We have 9 crystals of space group Cmcm and want one with a formation energy of -1.906 eV/atom, allowing 0.100 eV/atom. Calculations with PBE in SIESTA are made for one candidate at a time. Earlier calculations give the following values of volume per atom for the candidates.

\begin{tabular}{lr}
\hline
candidate & volume per atom (Å³) \\
\hline
ZrHfAl6 & 17.319 \\
LiNbO3 & 14.447 \\
SrSi & 27.859 \\
InCd2N & 20.170 \\
NaVNiO4 & 11.806 \\
NaVZnO4 & 12.360 \\
NaLiH4Cl2O2 & 12.790 \\
Y3ReO8 & 12.593 \\
Mg3CdF8 & 12.717 \\
\hline
\end{tabular}

For crystals of space group Cmcm, earlier results suggest that volume per atom and formation energy mostly rise together. A candidate with a larger volume per atom is therefore likely to have a higher formation energy, and we choose accordingly.

First we calculate NaLiH4Cl2O2 and find -1.495 eV/atom. The result is above the target. We therefore try NaVNiO4, with a smaller volume per atom of 11.806 Å³, and obtain -1.940 eV/atom. The search is finished, since this crystal comes close enough to -1.906 eV/atom. It took two runs.